I searched for the biaxial strain in its plane that gave WMoSe4 (single layer) a mean nearest-neighbour distance of 2.560 Å within 0.001 Å, calculating each setting with PET-OMat-S in UPET. The calculations could only be run at 0, +1, +2 and +3 %.

My first run was at 0 %. It gave 2.544 Å. With the result too low, I used the fact that stretching a crystal usually moves its atoms apart to pick the side of the next step. +1 % gave 2.551 Å. A straight line through the last two runs reached the target at about +2.3 %. The nearest available setting was +2 %, which gave 2.558 Å. The step was in the right direction but too small. Going further to +3 % gave 2.565 Å. No setting hit the target. The results for +2 % and +3 %, which are neighbours among the available settings, bracketed 2.560 Å, but neither was within the tolerance. The closest was +2 % at 2.558 Å, and a straight line between the two results reaches the target at about +2.3 %.